# Strain along [110] under uniaxial stress needed to reach a target density in Ta3W3N4 (P4mm)

At which strain along [110] under uniaxial stress does the density of Ta3W3N4 (P4mm) reach 16.607 g/cm³, within 0.009 g/cm³? This is answered here by calculations with PBEsol in SIESTA. The runs were limited to -1, -0.5, 0, +0.5 and +1 %, and any answer has to be chosen from among these settings.

The search starts at +1 %, and the value there is 16.467 g/cm³. Because stretching a crystal usually lowers its density, a result that is too low tells us which side to search on. The next run uses +0.5 % and gives 16.514 g/cm³. A linear estimate from the last two results puts the target near -0.49 %. We run the closest available setting, -0.5 %, and obtain 16.607 g/cm³. The value is within the tolerance, which completes the search after three runs.